### Screening crystals of two elements for a target maximum zone-centre phonon frequency without LO shift

Among 9 crystals of two elements, we look for one whose maximum zone-centre phonon frequency without LO shift lies within 10 cm⁻¹ of 374 cm⁻¹. The calculations use VASP 6.6.1 at the PBEsol+D3(BJ) level, one candidate at a time.

The mean atomic mass of each candidate is already known and is listed below.

| candidate | structure | mean atomic mass (u) |
|---|---|---|
| Al2O3 | R-3c | 20.4 |
| La2O3 | P-3m1 | 65.2 |
| K2Te | antifluorite | 68.6 |
| AlP | zinc blende | 29.0 |
| GaSe | P6_3/mmc | 74.3 |
| GaP | zinc blende | 50.3 |
| AlSb | zinc blende | 74.4 |
| InP | zinc blende | 72.9 |
| RbBr | CsCl type | 82.7 |

Among crystals of two elements, a higher mean atomic mass has mostly gone with a lower maximum zone-centre phonon frequency without LO shift in earlier results. The search uses this to decide which candidate to try. The first candidate is AlP, with a calculated maximum zone-centre phonon frequency without LO shift of 447 cm⁻¹. Since the value is too high, GaP is tried next because of its higher mean atomic mass of 50.3 u. Its result is 368 cm⁻¹. As this falls within the tolerance, the search ends with this crystal after two runs.